### On the pressure required for a chosen minimum optical phonon frequency in Sc2InN3 (P-3m1)

This study identifies, by calculation, the pressure required for the minimum optical phonon frequency of Sc2InN3 (P-3m1) to equal 116.59 cm⁻¹ within 0.50 cm⁻¹. All runs use PBE as implemented in VASP. The search is restricted to the discrete settings 0, 1.5, 3 and 4.5 GPa.

An initial run at 0 GPa yields 112.25 cm⁻¹. The starting setting lay at the end of the available range and produced a value that was too low. Only settings on one side are thus admissible, and 1.5 GPa, tested next, gives 114.98 cm⁻¹. From a linear estimate through the last two points, the target should lie at roughly 2.4 GPa. At 3 GPa, the closest available setting, we obtain 117.67 cm⁻¹. Neither of the neighbouring settings 1.5 GPa and 3 GPa reproduces 116.59 cm⁻¹ within the tolerance, although their results lie on either side of it. The closest value, 117.67 cm⁻¹, is that of 3 GPa. A linear estimate between the two places the target at about 2.4 GPa.